### Selecting a crystal with a set mean nearest-neighbour distance from crystals that contain gold

Which of 12 crystals that contain gold has a mean nearest-neighbour distance of 2.88 Å, within 0.02 Å? Candidates are calculated one at a time with PBEsol in GPAW.

Candidates and their known mean atomic mass:

| candidate | structure | mean atomic mass (u) |
|---|---|---|
| Au2SnBi2Sb | Pmm2 | 175 |
| AgAu3Sn4 | R3 | 147 |
| LuAuGe | P6_3mc | 148 |
| AgAuBr2 | R3m | 116 |
| AgAuCl2 | R3m | 94 |
| Ga4CuAu | Pmn2_1 | 90 |
| Cs2AuBiBr6 | P4/mmm | 115 |
| AuSbSe2 | R3m | 119 |
| Cs4AuRhC4 | P-3m1 | 88 |
| NaAuB2Te4 | I422 | 94 |
| TaAu | P4/mmm | 189 |
| Ag2AuCl3 | P-3m1 | 87 |

In earlier results on crystals that contain gold, mean atomic masses and mean nearest-neighbour distances mostly rise together, a higher mean atomic mass going with a larger mean nearest-neighbour distance. The search relies on this.

First, Cs4AuRhC4 is calculated. Its mean nearest-neighbour distance is 2.23 Å. To raise the result, TaAu is tried, with a higher mean atomic mass of 189 u. It gives 2.88 Å. The crystal therefore meets the target 2.88 Å, which completes the search.